Calculations with PBEsol in GPAW 26.7.0 search 11 crystals that contain scandium for a minimum direct gap of 0.85 eV, within 0.10 eV, one candidate at a time.

Earlier calculations give the formation energy of each candidate, as the table below lists.

```
candidate	structure	formation energy (eV/atom)
Sr2ScTaO6	C2/c	-3.28
ScSbTe2Se	Cm	-0.72
Sc2O3	R3m	-3.50
LaLuYScO6	R3	-3.50
ScTaO4	I-4m2	-3.23
ScInCu2O4	P2/m	-1.75
NaScTe2	I4/mcm	-0.96
LaScAl2O6	Fm-3m	-3.12
KScHf2O6	Amm2	-3.13
ScCuS2	P3m1	-1.36
LuScAl2Se6	P2_1/c	-1.14
```

Earlier results for crystals that contain scandium show that those with a higher formation energy mostly have a smaller minimum direct gap, and this guides the choice of the next candidate.

The first candidate is LaScAl2O6, and its minimum direct gap is 1.78 eV. To bring the result down, the next candidate is ScCuS2, whose formation energy of -1.36 eV/atom is higher. It gives 1.49 eV. That is too high, so the next candidate has a higher formation energy: ScSbTe2Se, at -0.72 eV/atom. It gives 0.33 eV. The linear estimate from the two latest results points to a formation energy near -1.01 eV/atom. The closest remaining candidate is NaScTe2, at -0.96 eV/atom, which yields 0.78 eV. With this result, the search has found the crystal it looks for.